**A search among crystals that contain strontium for a given effective electron mass**

The search looks among 11 crystals that contain strontium for one with an effective electron mass of 0.36 mₑ ± 0.02 mₑ. Candidates are calculated one by one with PW91 in GPAW. All calculations used structures relaxed beforehand with PBEsol.

The candidates and their band gaps, as obtained in earlier calculations, are as follows.

| candidate | structure | band gap (eV) |
|---|---|---|
| Sr2ZnN2 | I4/mmm | 0.86 |
| SrS | rock salt | 2.43 |
| Sr3CdF8 | C2/m | 5.09 |
| Sr3CaZn2N4 | Amm2 | 0.87 |
| SrZrO3 | cubic perovskite | 3.39 |
| Sr2ZrTiO6 | P4/mmm | 1.88 |
| SrCaTi2O6 | P4mm | 1.89 |
| BaSrZr2O6 | Pmm2 | 3.30 |
| SrLaInO4 | I4mm | 2.93 |
| SrTiO3 | cubic perovskite | 1.91 |
| Sr3PbF8 | C2/m | 5.13 |

Earlier results for crystals that contain strontium show that those with a larger band gap mostly have a larger effective electron mass. This guides the choice of candidates. For SrZrO3, the first candidate, the effective electron mass comes out at 0.50 mₑ. Since the value is above the target, the next candidate has a smaller band gap: SrTiO3 at 1.91 eV, giving 0.57 mₑ. The result for SrTiO3 departs from the expected trend, which shows that the band gap is only a rough guide. The search proceeds. Since the value is above the target, the next candidate has a smaller band gap: Sr2ZnN2 at 0.86 eV, giving 0.34 mₑ. The target of 0.36 mₑ is reached with Sr2ZnN2, at 0.34 mₑ, after three runs.